## Finding the shear strain between [001] and [110] at which TaC (zinc blende) reaches a target mean nearest-neighbour distance

Question: at which shear strain between [001] and [110] does the mean nearest-neighbour distance of TaC (zinc blende) reach 2.072 Å, within 0.001 Å? Calculations with PET-MAD-S 1.6 in UPET answer it. Runs are possible only at 0, +2.25, +4.5 and +6.75 %.

At 0 %, the first result is 2.086 Å. The first run sits at an end of the available range, and its value is too high. This leaves settings on one side only. The next run uses +4.5 % and gives 2.072 Å. This meets the target of 2.072 Å within the tolerance, and the search stops.